### A target band gap among crystals of space group R32

The aim here is to find, among 11 crystals of space group R32, one with a band gap of 4.61 eV to within 0.20 eV. Each candidate is calculated in turn using LDA in SIESTA 5.4.2. The geometries were taken from an earlier relaxation carried out with PBE.

The candidates and their known mean atomic mass are as follows.

```json
[
  {"candidate": "VInO3", "mean atomic mass (u)": 43},
  {"candidate": "Ta3Nb3P2C4", "mean atomic mass (u)": 78},
  {"candidate": "MgSiO3", "mean atomic mass (u)": 20},
  {"candidate": "ZnSiO3", "mean atomic mass (u)": 28},
  {"candidate": "LiCrC2O6", "mean atomic mass (u)": 18},
  {"candidate": "KBe2BO3F2", "mean atomic mass (u)": 17},
  {"candidate": "ScIn3O6", "mean atomic mass (u)": 49},
  {"candidate": "LiMg2", "mean atomic mass (u)": 19},
  {"candidate": "In4Se3S3", "mean atomic mass (u)": 79},
  {"candidate": "CaZrFe2O6", "mean atomic mass (u)": 34},
  {"candidate": "Mg5Au", "mean atomic mass (u)": 53}
]
```

Among crystals of space group R32, earlier results indicate that the mean atomic mass and the band gap tend to move in opposite directions. This is used to guide the choice. First up is ZnSiO3, which gives 3.15 eV. That is too low, so we turn to a crystal with a lower mean atomic mass: KBe2BO3F2, whose mean atomic mass is 17 u. It gives 5.83 eV. The last two results, joined by a straight line, suggest a mean atomic mass of about 22 u. The closest remaining match is MgSiO3, with 20 u, giving 4.74 eV. It therefore matches the target of 4.61 eV, and the search is complete.